Here it is shown how the pressure can be found at which the minimum direct gap of BaZrAg2Te4 (Cmm2) equals 1.483 eV to within 0.020 eV. Each run is a calculation with PBE in VASP. It should be kept in mind that runs are possible at 0, 1, 2 and 4 GPa and at no other settings.

At 0 GPa, the first run gives 1.545 eV. The first run was made at an end of the range, and the value obtained was too high. Only the settings on one side therefore remain, so 2 GPa is tried next. It gives 1.439 eV. If a straight line is drawn through the last two results, the target is reached at about 1.2 GPa. The run is made at the nearest available setting, 1 GPa, and gives 1.487 eV. The required accuracy has been reached, and the search is finished with three runs.